For LaAsP2 (C2/m), the aim is a strain normal to the plane of 1.602 % within 0.300 %. The biaxial strain in the (010) plane is varied, and each setting is calculated with PET-OMat-S in UPET 0.3.1. The available settings for this search are -3, -1.5, +1.5 and +3 %, so the answer has to be taken from these alone.

At +3 %, the starting point, the result is -2.457 %.

Because a crystal that is stretched in a plane usually gets thinner across it, a result that is too low tells us which side of the range to try next. We therefore choose +1.5 % and obtain -1.321 %.

Drawing a straight line through the two most recent points gives roughly -2.4 % for the target. The closest setting we can use is -3 %, and it yields 3.138 %.

Based on a linear estimate through the last two runs, the target should lie at about -1.4 %. At -1.5 %, the nearest available setting, the result is 1.460 %.

This lies within the tolerance, which completes the search.